Problem: find the biaxial strain in the (001) plane at which the mean nearest-neighbour distance of K2SeBr6 (Fm-3m) reaches 2.8010 Å within 0.0010 Å. The mean nearest-neighbour distance is calculated with PBEsol in VASP. Runs can be performed at -1, -0.5, 0, +0.5 and +1 %, and at no other setting.

A first calculation at -1 % returns 2.7982 Å. The setting 0 % is chosen next, since the value so far is too low and stretching a crystal usually moves its atoms apart. The calculation at 0 % gives 2.8080 Å.

The linear estimate based on the last two runs is -0.71 %. At -0.5 %, the nearest setting available, the result is 2.8032 Å. Between the neighbouring settings -1 % and -0.5 % the result passes 2.8010 Å, yet both results lie outside the tolerance. The best available setting is -0.5 %, giving 2.8032 Å. A linear estimate puts the target at roughly -0.72 %.